Using PBEsol in VASP, we search for the pressure at which the volume per atom of Nb3WO8 (Immm) lies within 0.04 Å³ of 10.77 Å³. Only the settings 0, 5, 10 and 20 GPa are open to calculation, so the search proceeds over this list alone.

Starting at 10 GPa, we find 11.09 Å³. So far the value is too high. Since pressure lowers the volume per atom, the next setting should lie on the side that corrects this, and we therefore try 20 GPa, which gives 10.76 Å³. That is close enough to 10.77 Å³ to meet the tolerance, and the search is therefore finished.